At what strain along [100] under uniaxial stress does Sr2ZrHfN4 (C2/m) reach a band gap of 0.291 eV, to within 0.006 eV? Calculations with PBE in Quantum ESPRESSO answer this. For the structures, we used geometries relaxed with PBEsol. We can run calculations at 0, +1.5, +3 and +4.5 % and at no other settings.

A first calculation at +4.5 % yields 0.160 eV. The first setting tried sits at the edge of the range, and the result was too low. Only settings on one side are left to try. +3 % comes next and yields 0.210 eV. On a straight line through the two most recent points, the target would be met at about +0.6 %. The closest available setting, 0 %, gives 0.288 eV. That is within the tolerance, and the search is complete.

For reference, all runs are set out here in chronological order.

```
strain (%)  band gap (eV)
4.5                 0.160
3                   0.210
0                   0.288
```